Problem: at which biaxial strain in its plane does the ionisation energy of GeSe (single layer) reach 4.91 eV, within 0.01 eV? We answer this with calculations using r2SCAN+rVV10 in VASP 6.6.1. The crystal structures were relaxed beforehand with LDA. The calculations are limited to the settings 0, +0.75, +1.5 and +2.25 %.

Start with a run at +2.25 %. This gives 5.11 eV. The first setting lies at the end of the range. Its value is too high. So the search continues on the one side that is left, with +1.5 %. This gives 5.05 eV. The linear estimate is -0.25 %. Of the available settings, 0 % is nearest. It yields 4.91 eV. The tolerance is met. The search took three runs.